Adjusting the ionisation energy of GeS2 (single layer) by biaxial strain in its plane

The biaxial strain in its plane is varied until the ionisation energy of GeS2 (single layer) equals 5.759 eV to within 0.009 eV. Each run is a calculation with PBE in Quantum ESPRESSO. Runs can be carried out at -0.8, 0, +0.8 and +1.6 % only.

Starting at 0 %, the value obtained is 5.694 eV.

Being below the target, this result calls for a second run to show the direction of change. At +0.8 %, the value is 5.756 eV.

The deviation from 5.759 eV is within the tolerance. The search is therefore complete after two runs.